Among 12 crystals that contain nitrogen, we seek one whose density is 3.56 g/cm³ within 0.20 g/cm³, calculating candidates one by one with SevenNet-0+D3(BJ) in SevenNet.

Known values of mean atomic mass for the candidates are as follows.

| candidate | structure | mean atomic mass (u) |
|---|---|---|
| GaAl3N4 | C2/m | 26 |
| Si5GeN8 | Pm | 23 |
| ZrRuN2 | R-3m | 55 |
| Ti2BrN2Cl | Pmm2 | 40 |
| AlGaIn2N4 | P3m1 | 48 |
| ZrSiN2O | Cc | 33 |
| Ca2NF | P-3m1 | 28 |
| Lu2InN3 | Immm | 84 |
| InN | wurtzite | 64 |
| HfTiBr2N2 | P2_1/m | 69 |
| HfIN | R-3m | 106 |
| YAl2N3 | Cmc2_1 | 31 |

Earlier results for crystals that contain nitrogen show that those with a higher mean atomic mass mostly have a higher density, and this guides the choice of candidates. The search opens with YAl2N3, at 4.14 g/cm³. With the result above the target, the search moves to a lower mean atomic mass and takes GaAl3N4 (26 u), which gives 4.29 g/cm³. With GaAl3N4, the result moved the wrong way, a sign that the mean atomic mass does not determine everything. The search proceeds nonetheless. Since the result exceeds the target, the next choice is Si5GeN8, whose mean atomic mass of 23 u is lower. It yields 3.59 g/cm³. The target of 3.56 g/cm³ is met by Si5GeN8, at 3.59 g/cm³, after three runs.